## GeSn (C2/m): finding the biaxial strain in the (001) plane that gives the wanted mean nearest-neighbour distance

We want the mean nearest-neighbour distance of GeSn (C2/m) to be 2.7474 Å, give or take 0.0020 Å. The setting we change is the biaxial strain in the (001) plane. Each run is a PBEsol calculation in the unnamed code. Pick from 0, +0.75, +1.5 and +2.25 %. Those are the only settings we can run.

Our first setting is 0 %. It gives 2.7345 Å. The last value was too low. Since stretching a crystal usually moves its atoms apart, the right move is toward +0.75 %. The result there is 2.7462 Å. That is within the tolerance, so the search stops here.